Which of these 14 crystals of three elements has a Debye temperature of 319 K, give or take 20 K? One candidate at a time, PET-OMat-S calculations in UPET answer that.

Earlier calculations give the volume per atom of every candidate, listed below.

| candidate | volume per atom (Å³) |
|---|---|
| Zr3VN4 (Cmmm) | 11.4 |
| Mg4CdS5 (P3m1) | 23.7 |
| TiAlCu6 (Pmm2) | 12.6 |
| TiNi2Cu (R3m) | 12.3 |
| AlCuAg2 (Cm) | 15.5 |
| Fe6CoPd (Amm2) | 12.3 |
| CrCoGe2 (P2_1) | 13.2 |
| Al2CoRu (Heusler) | 12.6 |
| HgZnTe2 (P6_3mc) | 33.1 |
| Sc3AlSi (Pm-3m) | 24.7 |
| KMgSb (P4/nmm) | 32.6 |
| Nb6AlIr (Pm-3) | 17.5 |
| PdPtSi2 (Pm) | 15.2 |
| ScAl5N6 (P-4m2) | 11.3 |

Going by earlier results for crystals of three elements, those with a larger volume per atom mostly have a lower Debye temperature. This guides which one to try.

First up is HgZnTe2, which gives 162 K. The value falls short, so the choice falls on Mg4CdS5, which has a smaller volume per atom of 23.7 Å³. It gives 315 K. With that, the search is over, since this crystal meets the target within tolerance.